Screening substitution energies of sulfur-doped crystals that contain nitrogen

Using PBEsol in VASP 6.6.1, candidates from 10 sulfur-doped crystals that contain nitrogen are calculated one after the other until one has a substitution energy within 0.1 eV of 4.8 eV.

Distances to the site's neighbours for each candidate, from earlier calculations:

| candidate | crystal structure | defect | mean distance to neighbours (Å) |
|---|---|---|---|
| Nb4WCN4 | P3m1 | S-doped, cell of 40 atoms | 2.33 |
| In2PN | R3m | S-doped, cell of 28 atoms | 2.66 |
| MoN | P6_3/mmc | S-doped, cell of 32 atoms | 2.30 |
| Hf2Ti2CN3 | P4/mmm | S-doped, cell of 32 atoms | 2.40 |
| Sc2InN3 | Immm | S-doped, cell of 30 atoms | 2.48 |
| Zr2N | P4_2/mnm | S-doped, cell of 24 atoms | 2.42 |
| Ti2MoCN2 | P-6m2 | S-doped, cell of 24 atoms | 2.31 |
| Si5GeN8 | Pm | S-doped, cell of 28 atoms | 2.18 |
| Ti2InN | P6_3/mmc | S-doped, cell of 32 atoms | 2.26 |
| Sc2AlInN4 | I4/mmm | S-doped, cell of 32 atoms | 2.41 |

Among sulfur-doped crystals that contain nitrogen, a larger distance to the site's neighbours has mostly gone with a lower substitution energy in earlier results, so the choice is made with that in mind.

First candidate: S-doped Zr2N, with a substitution energy of 1.2 eV. With the value too low, S-doped Si5GeN8 comes next for its smaller distance to the site's neighbours of 2.18 Å, and it gives 4.8 eV. Close enough to 4.8 eV. This crystal is the one, found after two runs.